# Which of the crystals of space group R-3c that contain oxygen has the bulk modulus we are after?

Which of 12 crystals of space group R-3c that contain oxygen has a bulk modulus of 182.7 GPa, to within 4.0 GPa? We calculate the bulk modulus for one candidate at a time, using PBE in VASP.

Earlier calculations give the mean nearest-neighbour distance for every candidate, as shown here.

```
candidate  mean nearest-neighbour distance (Å)
GaBO3                                    1.514
Tl2O3                                    2.247
Y2O3                                     2.244
LiBiO3                                   1.969
In2O3                                    2.158
NbCuO3                                   1.999
TaCuO3                                   2.016
Sr3CaPtO6                                2.232
LaAlO3                                   2.036
AlBO3                                    1.499
Al2O3                                    1.874
MgOsO3                                   1.981
```

In earlier results for crystals of space group R-3c that contain oxygen, the mean nearest-neighbour distance and the bulk modulus mostly move in opposite directions, with a larger mean nearest-neighbour distance going with a lower bulk modulus. This tells us which candidate to pick. The first candidate is AlBO3. Its bulk modulus comes out as 203.5 GPa. We are above the target, so we go to GaBO3, whose mean nearest-neighbour distance is larger at 1.514 Å. This gives 182.3 GPa. That is close enough to the target of 182.7 GPa, so the search ends with this crystal.